### Searching crystals of space group Cmcm for a target band gap

The question is which of 11 crystals of space group Cmcm has a band gap of 4.0 eV, within 0.2 eV. We calculate the band gap for one candidate at a time, with HSE06@PBE in GPAW 26.7.0. The crystal structures had been relaxed with r2SCAN+rVV10 before these calculations.

The table below lists the mean atomic mass of each candidate, which is already known.

```
candidate	mean atomic mass (u)
SnSe	99
Pb3SO6	75
AlB2N3	15
PbS	120
InCl	75
PbTe	167
PbSe	143
Pb3TeO6	85
TlI	166
InB2N3	30
NaCl	29
```

Earlier results for crystals of space group Cmcm show that those with a higher mean atomic mass mostly have a smaller band gap. This guides the choice of the next candidate.

We begin with NaCl. Result: 6.0 eV. Since we are above the target, we move to a higher mean atomic mass. Pb3TeO6, at 85 u, gives 2.2 eV. We are below the target and go to a lower mean atomic mass: the calculation for Pb3SO6, with a mean atomic mass of 75 u, yields 3.9 eV. This crystal is therefore the one we were looking for, and the search ends after three runs.